Adjusting biaxial strain in the (0001) plane to reach a chosen mean nearest-neighbour distance in SiGe3 (P3m1)

Task: set the biaxial strain in the (0001) plane so that the mean nearest-neighbour distance of SiGe3 (P3m1) is 2.4052 Å, within 0.0020 Å. Method: rSCAN. Program: VASP. The available settings are -1.5, -0.75, 0, +0.75 and +1.5 %. No other setting can be run.

Start at 0 %. The run gives 2.4187 Å.

The value so far is too high. Since stretching a crystal usually moves its atoms apart, the next setting is -0.75 %. It gives 2.4098 Å.

The last step went the right way, but not far enough. The next run is at -1.5 %. It gives 2.4011 Å.

No setting meets the tolerance. The neighbouring settings -1.5 % and -0.75 % give results on either side of 2.4052 Å. Neither is close enough. The closest is -1.5 %, with 2.4011 Å. A straight line between the two results reaches 2.4052 Å at about -1.15 %.

The table gives every run in sequence.

| strain (%) | mean nearest-neighbour distance (Å) |
|---|---|
| 0 | 2.4187 |
| -0.75 | 2.4098 |
| -1.5 | 2.4011 |